At what thickness of a film with (11-20) faces does the work function of TaS (WC type) reach 3.68 eV, to within 0.02 eV? This question is addressed here by calculations with PBE in GPAW. The set of settings at which calculations were possible is limited to 4.9, 6.5, 8.2 and 9.8 Å.

A first run is made at 8.2 Å, giving 3.97 eV.
The value lies above the target. To establish the direction in which to proceed, a second run is made at 9.8 Å, with the result 4.00 eV.
This step proved to be in the wrong direction, and the next calculation is made on the other side, at 6.5 Å. The value obtained is 3.96 eV.
The last step moved the value in the right direction but not far enough, so the next calculation goes further, to 4.9 Å. It gives 3.68 eV.
This lies within the tolerance around the target of 3.68 eV, and the search ends after four runs.